Search among crystals of space group Cm that contain oxygen for a specified minimum direct gap

This search concerns 9 crystals of space group Cm that contain oxygen, of which one with a minimum direct gap within 0.09 eV of 4.73 eV is to be found. Each candidate is evaluated separately in VASP with HSE06. Prior to these calculations, the structures had been relaxed using r2SCAN.

The mean atomic mass of each candidate is already known and is listed below.

| candidate | mean atomic mass (u) |
|---|---|
| Zr2TiGeO8 | 35.9 |
| ZrHf2Pb3O9 | 80.9 |
| Sc2SiSnO7 | 31.7 |
| BaSrTi2O6 | 41.7 |
| ScNb2AlO8 | 32.1 |
| ZrHf2TiO8 | 52.0 |
| HfGa4Si2GeO14 | 36.8 |
| Sc4HfSi2GeO14 | 32.3 |
| W3MoO12 | 52.5 |

The choice of candidates is guided by earlier results for crystals of space group Cm that contain oxygen, in which a higher mean atomic mass mostly goes with a smaller minimum direct gap.

ZrHf2Pb3O9 was calculated first and yielded 4.12 eV. Being below the target, the result points to a lower mean atomic mass. For W3MoO12 (mean atomic mass 52.5 u), the calculation gave 2.24 eV. The result for W3MoO12 moved away from the target, contrary to the rule of thumb, so the mean atomic mass is evidently not the only factor. The search continues. As the last result is too low, Sc2SiSnO7, with a lower mean atomic mass (31.7 u), was calculated next and gave 5.98 eV. Joining the last two results by a straight line, the target corresponds to a mean atomic mass of approximately 38.7 u. The calculation for HfGa4Si2GeO14, the nearest remaining candidate at 36.8 u, gave 4.79 eV. A suitable crystal has been found in HfGa4Si2GeO14, with 4.79 eV, after four runs in total.